At which strain along [11-20] under uniaxial stress does the minimum optical phonon frequency of AlN (wurtzite) reach 227 cm⁻¹, within 1 cm⁻¹? PBEsol calculations in VASP 6.6.1 are used to find out. Runs are available only at -2.4, -1.6, -0.8 and 0 %.

We begin at 0 % and obtain 236 cm⁻¹. With the first run at an end of the range and its result too high, the remaining candidates lie on one side. -1.6 % is run next and gives 230 cm⁻¹.

A straight line through the last two runs reaches the target at about -2.40 %. The nearest available setting, -2.4 %, gives 227 cm⁻¹. Result: -2.4 %, with 227 cm⁻¹, meets the target of 227 cm⁻¹.